Screening crystals that contain zinc by longitudinal speed of sound

The task is to find, among 12 crystals that contain zinc, the one with a longitudinal speed of sound of 3.260 km/s within 0.200 km/s. Calculations with PET-OMAD-S+D3(BJ) in UPET treat the candidates one by one.

For each candidate, the mean nearest-neighbour distance is already known from earlier calculations:

```
candidate          mean nearest-neighbour distance (Å)
ZnSiN2 (P3m1)                                    1.773
Zn2SiSnN4 (Pc)                                   1.849
Mg3Zn3Al4N8 (C2)                                 1.931
ZnCd2S3 (Imm2)                                   2.368
Zn6SeS5 (P-4m2)                                  2.310
ZnCd2Te3 (Imm2)                                  2.660
Mg3ZnCd4S8 (Pm)                                  2.411
MgZn2CdTe4 (Pm)                                  2.642
ZnCd2Se3 (Imm2)                                  2.480
Zn4SiGeSn2N8 (P1)                                1.884
Zn3AlGaN4 (Cc)                                   1.867
Zn5TeSeS3 (Imm2)                                 2.359
```

Among crystals that contain zinc, a larger mean nearest-neighbour distance mostly goes with a lower longitudinal speed of sound, according to earlier results. The search uses this to choose candidates.

Starting with ZnCd2Se3, the search obtains 3.785 km/s. That is too high, so the next candidate has a larger mean nearest-neighbour distance: MgZn2CdTe4, with a mean nearest-neighbour distance of 2.642 Å. It gives 3.578 km/s. Too high. A candidate with a larger mean nearest-neighbour distance follows, namely ZnCd2Te3 at 2.660 Å, and yields 3.390 km/s. The crystal therefore fits the target, which ends the search.